# Search over strain along [001] under uniaxial stress for the band gap of B8SbAsP6 (Amm2)

Calculations with TM in VASP were used to find the strain along [001] under uniaxial stress at which the band gap of B8SbAsP6 (Amm2) came to 0.911 eV, to within 0.020 eV. Structural relaxation had been done beforehand with HSE06. Runs were available for -3.6, -2.4, -1.2 and 0 %, and only for these.

The run at 0 % came first and yielded 0.983 eV.

With the first run at the end of the range and its value too high, only one direction was left to search. The run at -1.2 % followed and returned 0.900 eV.

This was within the tolerance, and the search ended after two runs.